## A search of crystals that contain silicon for a chosen band gap

Calculations with r2SCAN in VASP are used, one candidate at a time, to find which of 16 crystals that contain silicon reaches a band gap of 1.223 eV, allowing 0.200 eV. For each candidate the mean nearest-neighbour distance is already known from earlier calculations, and these values are collected in the following table.

```
candidate      structure  mean nearest-neighbour distance (Å)
Si3Ge5SnPb            P1                                2.457
ZrCo6Si3Ge3        P-6m2                                2.377
CaSi2           I4_1/amd                                2.556
K6Au2Si3Ge5           Pm                                2.792
Sc2AlInSi4O14         C2                                1.702
HfSi2GeO8             Pm                                1.832
Si2SnC              Pmm2                                2.208
CoNi3Si3Ge            Pm                                2.270
WSiC2                 Pm                                1.909
SiC2N4             Pn-3m                                1.270
Zr2SiSnO8           Imm2                                1.913
Hf7NbSi8            Pmmm                                2.678
NbMoSiC              R3m                                2.273
TiSi3O8             Cmmm                                1.790
MgSiN2               R3m                                1.779
Si2PbN4           P2_1/m                                1.778
```

Among crystals that contain silicon, a larger mean nearest-neighbour distance has generally gone together with a smaller band gap in earlier results, which helps to decide which candidate to try. The first candidate is WSiC2, with a calculated band gap of 0.000 eV. Since the result lies below the target, the next candidate should have a smaller mean nearest-neighbour distance. The crystal Si2PbN4, with 1.778 Å, gives 1.278 eV. With this the result falls inside the tolerance, which identifies the crystal that was looked for.